We have 15 crystals that contain sulfur and want one whose mean nearest-neighbour distance is 2.5688 Å, give or take 0.0200 Å. The mean nearest-neighbour distance is calculated with SevenNet at the SevenNet-0 level, one crystal at a time. The table below lists the mean atomic mass of each candidate, which is already known.

```
candidate           mean atomic mass (u)
Na2YS2F (Cmmm)                      36.3
CdPb3Te2S2 (Cmm2)                  131.7
Lu3InS4 (Pm-3m)                     96.0
ZnCd3Se2S2 (Pm)                     78.1
NiCu2PbS4 (I-4)                     65.2
GaInBi2S6 (P-6m2)                   79.5
CuSO4 (F-43m)                       26.6
Zn2Cd2SeS3 (P3m1)                   66.3
ScFe2CuS4 (P4/mmm)                  43.6
Zn3TeS2 (I-4m2)                     64.6
Na2TaNbS6 (R3)                      51.2
VTl2CS (P-6m2)                     100.8
La2TiCuS6 (Fm-3m)                   58.2
SnSeS (I2_12_12_1)                  76.6
ZnCu2GeS4 (I-42m)                   49.2
```

We can use earlier results for crystals that contain sulfur here: those with a higher mean atomic mass mostly have a larger mean nearest-neighbour distance, so this guides the choice. The first candidate is CdPb3Te2S2. Its mean nearest-neighbour distance comes out as 2.9045 Å. That is too high, so we pick a crystal with a lower mean atomic mass: Lu3InS4, whose mean atomic mass is 96.0 u. It gives 2.7356 Å. If we draw a straight line through the last two results, the target falls at a mean atomic mass of roughly 60.7 u. The closest remaining candidate is La2TiCuS6 (58.2 u), which gives 2.5233 Å. The last two results define a straight line that reaches the target at a mean atomic mass of about 66.3 u. Zn2Cd2SeS3, with 66.3 u, is the closest of the remaining crystals, and it gives 2.4404 Å. With Zn2Cd2SeS3, we have moved away from the target despite the rule of thumb. The mean atomic mass alone does not decide the result, and we carry on searching. We are below the target, so we go to GaInBi2S6, whose mean atomic mass is higher at 79.5 u. This gives 2.5748 Å. This is within the tolerance, so this crystal is the one we were looking for.